We looked among 10 films with (11-20) faces for one whose surface energy came to 1.2 J/m², within 0.1 J/m², calculating one candidate after another with PET-OMAD-S in UPET 0.3.1. Previous calculations supplied the starting point, namely the mean nearest-neighbour distance of each candidate, listed here.

```
candidate	crystal structure	film	mean nearest-neighbour distance (Å)
PtRh(11-20)	R-3m	9.5 Å	2.6290
ZrTiGe2(11-20)	R-3m	3.8 Å	2.5060
MoN(11-20)	WC type	8.6 Å	2.0958
Ag(11-20)	R-3m	5.7 Å	2.7521
ScB2(11-20)	P6/mmm	4.7 Å	1.9513
HfVWC3(11-20)	P3m1	7.8 Å	2.0577
ZnCdTe2(11-20)	P3m1	11.0 Å	2.6503
ScTaC2(11-20)	R-3m	6.3 Å	2.0850
Hf2AgN3(11-20)	R-3m	9.8 Å	2.0342
LaHg2(11-20)	P6/mmm	12.5 Å	3.0543
```

Previous calculations on films with (11-20) faces had shown a tendency for the surface energy to be lower when the mean nearest-neighbour distance was larger. That tendency guided which candidate came next.

First came Hf2AgN3(11-20), and its surface energy turned out to be 1.8 J/m². That was too high, so the next candidate had a larger mean nearest-neighbour distance: MoN(11-20), with 2.0958 Å. It gave 2.1 J/m². With MoN(11-20), the result drifted away from the target, showing that the mean nearest-neighbour distance was not the whole story. The search carried on. Since the value was above the target, ZrTiGe2(11-20) was tried next, with a larger mean nearest-neighbour distance of 2.5060 Å. The result was 1.8 J/m². With the result too high, the next pick was Ag(11-20), whose mean nearest-neighbour distance was larger at 2.7521 Å. It gave 1.2 J/m². The match was close enough to 1.2 J/m², and the search among the crystals ended with this one.